### Screening of crystals of space group R3m for a target Debye temperature

This search looked for a crystal among 12 crystals of space group R3m with a Debye temperature of 382.1 K, within 8.0 K. The Debye temperature was computed one candidate at a time, with MACE-MPA-0 in MACE. Before the search, the mean nearest-neighbour distance of each candidate was collected from earlier calculations:

| candidate | mean nearest-neighbour distance (Å) |
|---|---|
| NbCrSiC | 2.19 |
| CdSnTeSe | 2.99 |
| Zn5SeS4 | 2.37 |
| BeGeAsP | 2.25 |
| YAsO3 | 1.90 |
| Zr2Hf2N3 | 2.27 |
| GaBAsP | 2.11 |
| Fe2NiPt | 2.56 |
| CuGeSbSe | 2.47 |
| Sn4Se7S | 2.71 |
| InBAsN | 1.86 |
| V2Ga2CoRe3 | 2.55 |

The choice was guided by earlier results for crystals of space group R3m, in which a larger mean nearest-neighbour distance was mostly found together with a lower Debye temperature.

First, CdSnTeSe was calculated, giving a Debye temperature of 163.6 K.

The value was too low. The next candidate therefore had a smaller mean nearest-neighbour distance: BeGeAsP, with 2.25 Å, which gave 387.4 K.

The search finished with BeGeAsP, whose result of 387.4 K met the target after two runs.